For Sr2Cu3Br2O4 (I4/mmm), the strain along [001] under uniaxial stress that gives a transverse strain of 0.05 % within 0.01 % is determined with SevenNet-l3i5, using SevenNet. Runs are restricted to -1, -0.5, +0.5 and +1 %.

The initial calculation is performed at -1 % and yields 0.09 %. The value obtained so far is too high. Since a crystal that is stretched in one direction usually shrinks across it, +0.5 % was run next, and -0.05 % was obtained.

A linear estimate from the last two runs places the target at about -0.57 %. The run is made at -0.5 %, the nearest available setting, and gives 0.05 %. With this, 0.05 % is reached within the tolerance, and no further setting is tried.

All runs described above are listed below in the order in which they were made.

| strain (%) | transverse strain (%) |
|---|---|
| -1 | 0.09 |
| 0.5 | -0.05 |
| -0.5 | 0.05 |